Young's modulus across crystals of three elements: finding a suitable candidate

The task is to find which of 11 crystals of three elements has a Young's modulus of 217.94 GPa, within 9.00 GPa. The Young's modulus is computed with PET-MAD-S 1.6 in UPET, one candidate at a time.

For each candidate we already have the mean nearest-neighbour distance from previous calculations, as listed here:

```
candidate	mean nearest-neighbour distance (Å)
ReMoO6 (P4mm)	1.816
HfTaC2 (P-4m2)	2.107
Ca3PbF8 (P4/mmm)	2.393
Nb2WMo3 (P3m1)	2.757
Ag2AuSb (P-3m1)	2.903
Ga2InN3 (I4/mmm)	2.078
ScInN2 (Pm)	2.259
AlRuN2 (R-3m)	2.048
Ge3TeS2 (P-3m1)	2.779
Y3CdN (Pm-3m)	2.603
La2Be3As4 (P-6m2)	2.379
```

For crystals of three elements, previous results indicate that the Young's modulus mostly falls as the mean nearest-neighbour distance rises: a larger mean nearest-neighbour distance tends to mean a lower Young's modulus. The choice of candidate follows this trend.

1. Starting with Y3CdN, we obtain 146.70 GPa.
2. That is below the target, so the next candidate should have a smaller mean nearest-neighbour distance: La2Be3As4, whose mean nearest-neighbour distance is 2.379 Å. It gives 74.30 GPa.
3. With La2Be3As4, the value moved further from the target, which the rule of thumb did not predict. Mean nearest-neighbour distance alone is not enough, so we keep searching. To bring the value up toward the target, we try a smaller mean nearest-neighbour distance. ReMoO6, at 1.816 Å, gives 219.78 GPa.

That result is within the tolerance, so this crystal is the one sought.